**Search over strain along the line at right angles to a shortest lattice vector under uniaxial stress for a chosen mean nearest-neighbour distance of TaWSeS3 (single layer)**

The aim is to find the strain along the line at right angles to a shortest lattice vector under uniaxial stress that brings the mean nearest-neighbour distance of TaWSeS3 (single layer) to 2.4427 Å, with a tolerance of 0.0006 Å. Runs were done with PBEsol in GPAW 26.7.0. Apart from -2, -1, 0, +1 and +2 %, no settings are accessible to the runs.

The first run, at −2 %, gives 2.4298 Å. The value so far is too low. Since stretching a crystal usually moves its atoms apart, the next run uses −1 %, which gives 2.4333 Å. From a straight line through the two most recent results, the target should be met near +1.7 %. The run was made at +2 %, the nearest possible setting, giving 2.4425 Å. The result is close enough to the target of 2.4427 Å, and three runs were needed in total.